The aim is the strain along [100] under uniaxial stress at which B3AsP2 (I-4m2) has a volume per atom of 12.20 Å³ (tolerance 0.01 Å³). Runs were done with r2SCAN in VASP 6.6.1. There are no runs outside -1, -0.5, 0, +0.5 and +1 %, so intermediate settings cannot be checked.

The initial calculation at 0 % gives 12.30 Å³. The value so far is too high. Since stretching a crystal usually gives it more volume, the next setting to try is −0.5 %, which gives 12.25 Å³. From a linear estimate the target lies at about −1.00 %, so next is −1 %, the closest available. It gives 12.20 Å³. That is within the tolerance of the target, so the search stops here after three runs.